Problem: find the biaxial strain in the (010) plane at which the in-plane stress of SnPb2Te2Se (Imm2) reaches 1.0 GPa within 0.1 GPa. The in-plane stress is calculated with r2SCAN in VASP 6.6.1. Only the settings -1.6, -0.8, +0.8 and +1.6 % can be computed.

A first calculation at +0.8 % returns 0.6 GPa. The current result is too low, and more stretching needs more tensile stress. The search therefore moves to +1.6 %. Result: 1.2 GPa. None of the available settings gives a result within the tolerance of the target value. The results for +0.8 % and +1.6 %, which are neighbours, enclose 1.0 GPa. The closer one belongs to +1.6 % and amounts to 1.2 GPa. Linear interpolation places the target at about +1.33 %.